The aim was to find the pressure at which the mean nearest-neighbour distance of TiTaNb5N7 (I4mm) reached 2.1593 Å, within 0.0009 Å. This was done with PBE calculations in VASP. Runs were possible at 0, 2, 4 and 8 GPa and at no intermediate or further settings.

The search began at 0 GPa, which gave 2.1678 Å. Because pressure usually brings the atoms closer together, and the value obtained so far was too high, the appropriate next setting was 2 GPa. It gave 2.1634 Å. A straight line through the last two runs reached the target at about 3.9 GPa. The nearest available setting was 4 GPa, which gave 2.1591 Å. This met the target within the tolerance, which concluded the search.